I search for the strain along [111] under uniaxial stress that brings the volume per atom of Mg2Si (antifluorite) to 21.49 Å³ ± 0.02 Å³, calculating with vdW-DF3-opt2 in Quantum ESPRESSO. I can run calculations only at the following settings: -1, 0, +1 and +2 %.

At 0 %, the result is 21.20 Å³.

So far the result is too low. Because stretching a crystal usually gives it more volume, the next run used +2 %. It gives 21.49 Å³. It matches the target of 21.49 Å³ within the tolerance. Search complete.